The band gap of TaNbO5 (Pm) as a function of pressure: locating a target value

Using r2SCAN in VASP, we search for the pressure at which the band gap of TaNbO5 (Pm) equals 2.21 eV, give or take 0.01 eV. Since calculations could be done at 0, 1.5, 3, 4.5 and 6 GPa only, the question must be answered among these values.

A first calculation at 0 GPa yields 2.16 eV. 1.5 GPa comes next, because the first run sat at an extreme of the range and fell short. It gives 2.21 eV. This is within the tolerance, so the search ends here.